Suppose we need a volume per atom of 20.26 Å³, within 0.50 Å³, and have 10 crystals of two elements to choose from. Using PBE in VASP, we calculate the volume per atom of one candidate after another.

Each candidate's mean atomic mass is already available:

| candidate | mean atomic mass (u) |
|---|---|
| Sn3H (P-6m2) | 89.3 |
| MgS (rock salt) | 28.2 |
| Li2B3 (P-6m2) | 9.3 |
| LaBe2 (Pmmn) | 52.3 |
| ScBr (CsCl type) | 62.4 |
| Si5N (Cm) | 25.7 |
| In2O (I4/mmm) | 81.9 |
| MgH2 (rutile) | 8.8 |
| Li3H2 (P321) | 4.6 |
| Li4Ru (Im-3m) | 25.8 |

We can use a trend from earlier results: in crystals of two elements, a higher mean atomic mass usually comes with a larger volume per atom.

1. First comes Li4Ru: 19.32 Å³.
2. Too low. We pick a crystal with a higher mean atomic mass, MgS (28.2 u), and get 17.81 Å³.
3. The result for MgS moved away from the target, against the rule of thumb, so mean atomic mass is not all that counts. We continue the search. Since the value is too low, the next candidate has a higher mean atomic mass: LaBe2 with 52.3 u, giving 17.59 Å³.
4. This is a step in the wrong direction: LaBe2 breaks the rule of thumb. More than mean atomic mass matters here, and we keep looking. Since the value is too low, the next candidate has a higher mean atomic mass: ScBr with 62.4 u, giving 20.27 Å³.

This crystal meets the target within the tolerance, and the search ends after four runs.